Finding a crystal with a given maximum zone-centre phonon frequency without LO shift among crystals of space group Fmm2

Which of 13 crystals of space group Fmm2 has a maximum zone-centre phonon frequency without LO shift of 497.2 cm⁻¹, within 10.0 cm⁻¹? We calculate the maximum zone-centre phonon frequency without LO shift for one candidate at a time, with MACE-MPA-0 in MACE.

For each candidate, earlier calculations provide the bulk modulus. We list these values below.

\begin{tabular}{lr}
\hline
candidate & bulk modulus (GPa) \\
\hline
MnCoNi2B2 & 196 \\
TiWMoSi6 & 222 \\
FeCoNi2B2 & 243 \\
MnFe4Co2 & 175 \\
Mo10Si3Ge3 & 240 \\
W3SiGe5 & 182 \\
CdRh2Pb3 & 77 \\
SiSnSe4 & 15 \\
Ti3MoSi2 & 187 \\
W3Si5Ge & 288 \\
Al3InNi2 & 96 \\
TaNbWSi6 & 234 \\
Fe3CoB2 & 233 \\
\hline
\end{tabular}

Earlier data on crystals of space group Fmm2 show a trend. Those with a higher bulk modulus mostly also have a higher maximum zone-centre phonon frequency without LO shift. We let this trend guide the search.

First we calculate Fe3CoB2. We get 526.9 cm⁻¹. Above the target. Next comes MnCoNi2B2, with a lower bulk modulus of 196 GPa. It gives 499.8 cm⁻¹. That matches the target of 497.2 cm⁻¹, and we stop here after two runs.